A crystal with the target density among crystals that contain sulfur

Among 14 crystals that contain sulfur, I searched for one whose density equals 6.3 g/cm³ to within 0.1 g/cm³, using rev-vdW-DF2 calculations in VASP 6.6.1, one candidate at a time.

Each candidate's mean atomic mass is known in advance, as shown in the table below.

| candidate | mean atomic mass (u) |
|---|---|
| W2Se3S (Pmn2_1) | 106.11 |
| Al2SeS (P-6m2) | 41.25 |
| SnS2 (Fd-3m) | 60.94 |
| MoS3 (Pnma) | 48.03 |
| PtSnS4 (P-3m1) | 73.67 |
| GeSeS (P3m1) | 61.22 |
| NiAsS3 (C2/m) | 45.96 |
| PtSnS4 (P2/m) | 73.67 |
| Mo2Sn2Se3S5 (Cm) | 68.88 |
| WMoS4 (Cc) | 68.01 |
| SiSnS2F2 (Pmn2_1) | 41.49 |
| HfPt2SnS8 (P2/m) | 78.65 |
| Mg3Bi2S2Cl8 (C2/m) | 55.91 |
| TiMo3Se4S4 (Pmm2) | 64.99 |

Among crystals that contain sulfur, a higher mean atomic mass has mostly gone with a higher density in earlier results, and I chose candidates accordingly.

The density of Al2SeS, the first candidate, is 2.9 g/cm³. Because this is too low, I picked HfPt2SnS8 next, with a higher mean atomic mass (78.65 u). The calculation yields 6.3 g/cm³. With this result, the crystal meets the target value 6.3 g/cm³, and no further candidates were needed.